Finding the biaxial strain in the (10-10) plane that gives MgCdSeS (P3m1) a chosen density

To find where the density of MgCdSeS (P3m1) equals 3.84 g/cm³ within 0.01 g/cm³, we vary the biaxial strain in the (10-10) plane and calculate each setting with vdW-DF-cx in SIESTA. We compute this quantity only at -2.4, -1.2, 0, +1.2 and +2.4 %.

At 0 %, the calculation yields 3.93 g/cm³. So far the value is too high. The known trend that stretching a crystal usually lowers its density points toward +2.4 %, and the run there produces 3.84 g/cm³. This result lies within the tolerance, and the search ends.